Search for a prescribed effective electron mass among crystals of space group Pm that contain oxygen

LDA calculations in GPAW, one candidate at a time, are used to find which of 9 crystals of space group Pm that contain oxygen reaches an effective electron mass of 0.148 mₑ within 0.008 mₑ. Geometries come from an earlier relaxation with PBEsol. Earlier calculations give the band gap of each candidate:

```
candidate	band gap (eV)
SiGeSn2O8	1.4
ScZn2GaIn2O8	1.6
HfSiGeSnO8	1.9
MgZnGe2O4	1.7
BaSrTe2O6	2.1
MgZn2CdO4	0.6
ZnGeO2	1.7
SiGe2SnO8	1.7
Li4MgZnSiGeO8	3.8
```

Guided by earlier results, in which crystals of space group Pm that contain oxygen with a larger band gap mostly show a larger effective electron mass, the search proceeds accordingly.

For MgZnGe2O4, the first candidate, the effective electron mass is 0.389 mₑ.

The result exceeds the target. Next is SiGeSn2O8, with a smaller band gap of 1.4 eV, which yields 0.239 mₑ.

To lower the result, the next candidate has a smaller band gap: MgZn2CdO4 at 0.6 eV, yielding 0.147 mₑ.

The search stops here: this is the crystal sought.